For NiIBr (single layer), a film height of 2.894 Å is wanted, with a tolerance of 0.005 Å. The biaxial strain in its plane is changed from run to run, and the film height is calculated each time with MACE-MPA-0+D3(BJ) in MACE 0.3.16. For this question, the settings at which runs can be carried out are 0, +1, +2 and +4 %, and no others.

At 0 %, the first run gives 2.928 Å. A value that is too high was found at the first setting, which lies at the edge of the available range. All remaining candidates are on one side of it. +2 % is therefore chosen, and the result is 2.878 Å.

From the last two runs, a straight line gives about +1.4 % for the target. The closest available setting, +1 %, is chosen, and 2.903 Å is found. No available setting gives a result within the tolerance. The target, 2.894 Å, falls between the results of +1 % and +2 %, which are adjacent settings. Of these, +1 % comes closest, with 2.903 Å. If a straight line is drawn between the two results, it meets the target at roughly +1.4 %.